### Matching a required formation energy within crystals of three elements

The target is a formation energy of -0.481 eV/atom, with a tolerance of 0.070 eV/atom, among 10 crystals of three elements. Each candidate is calculated separately with r2SCAN in GPAW.

Here is the mean atomic mass for all candidates, which was known beforehand.

\begin{tabular}{lrr}
\hline
candidate & structure & mean atomic mass (u) \\
\hline
GaAlAs2 & P3m1 & 61.6 \\
Ti2MoSi6 & C222 & 40.0 \\
ZrNbO4 & P2\_12\_12 & 41.4 \\
NaNO2 & Imm2 & 17.2 \\
HfSi3C4 & P3m1 & 38.8 \\
Sr2PtGe3 & P6/mmm & 98.0 \\
RhIrW2 & Pmma & 165.7 \\
CuAsTe & Pnma & 88.7 \\
MgZn3O4 & Pm & 35.6 \\
In2SbAs & P-6m2 & 106.6 \\
\hline
\end{tabular}

Earlier results for crystals of three elements show that those with a higher mean atomic mass mostly have a higher formation energy. That guides the choice of the next candidate. The first candidate is NaNO2, with a formation energy of -0.920 eV/atom. Too low. The next candidate is MgZn3O4, whose mean atomic mass is higher at 35.6 u, and it gives -1.927 eV/atom. The value for MgZn3O4 went away from the target despite its mean atomic mass, so that property alone does not settle it. The search goes on from here. To bring the value up, the next candidate has a higher mean atomic mass: Sr2PtGe3 (98.0 u). The result is 0.031 eV/atom. A linear estimate from the last two points places the target near a mean atomic mass of 81.7 u. The nearest candidate left is CuAsTe (88.7 u), which gives -0.080 eV/atom. The straight line through the two most recent results crosses the target at a mean atomic mass of about 55.1 u. GaAlAs2, at 61.6 u, is the closest candidate left and gives -0.536 eV/atom. With this result inside the tolerance, the search is complete after five runs.